Using r2SCAN+rVV10 in the unnamed code, I calculate the minimum direct gap of 8 crystals of space group Pc one by one until one comes to 1.75 eV, within 0.09 eV.

Here is the volume per atom of each candidate, as known from previous calculations.

```
candidate	volume per atom (Å³)
MgZnSi2N4	10.38
GePS3	22.81
TaAlO4	9.67
NaLiNb2Br12	28.77
SiPS3	23.33
ScTaO4	10.72
SnPS3	23.35
LuTaO4	11.98
```

Among crystals of space group Pc, earlier results show that a larger volume per atom mostly comes with a smaller minimum direct gap. So I use the volume per atom to decide which candidate to try. The first candidate is LuTaO4, and its minimum direct gap comes out as 4.18 eV. This is too high, so I take a crystal with a larger volume per atom next: NaLiNb2Br12, whose volume per atom is 28.77 Å³. It gives 1.70 eV. This is the crystal I was after, which ends the search.